At which share of Pb replaced by Hg does the volume per atom of SnPb3S4 (Cmmm) come to 22.3 Å³, within 0.2 Å³? This is determined with PBEsol in VASP. The accessible settings are limited to 0, 33.3, 66.7 and 100 %.

The first run, at 0 %, gives 25.2 Å³.

The first run used an extreme setting and gave a value above the target, so only settings on one side remain. The next is 66.7 %, which gives 22.3 Å³.

This meets the target within tolerance, which ends the search.